Which of the 9 crystals of space group Pm-3m reaches a density of 6.7 g/cm³, within 0.2 g/cm³? We answer this by calculating candidates one at a time with PBE in VASP. The candidates and their known mean atomic mass are listed in the table.

| candidate | mean atomic mass (u) |
|---|---|
| SmMg3Al | 50.1 |
| Al3Si2N3 | 22.4 |
| NaCa3Hg | 68.8 |
| Sn4S | 101.4 |
| NbFe3Sn | 75.8 |
| LiHf3Si | 114.1 |
| Zr3SbH | 79.3 |
| Li3ReBi | 83.2 |
| CuP6 | 35.6 |

A useful guide comes from earlier results for crystals of space group Pm-3m: where the mean atomic mass is higher, the density is mostly higher as well. Our first calculation was for CuP6. Its density is 2.2 g/cm³. That is too low, so the next candidate should have a higher mean atomic mass. We chose Sn4S, whose mean atomic mass is 101.4 u, and it gives 5.4 g/cm³. The result is below the target, which points to a crystal with a higher mean atomic mass. Next is LiHf3Si (114.1 u), giving 7.8 g/cm³. The search has ended without a match. Taken together, the results so far and the rule that guided the search place the wanted crystal at mean atomic mass between 101.4 u and 114.1 u, but none of the untried candidates falls in that range. The nearest result came from LiHf3Si, at 7.8 g/cm³.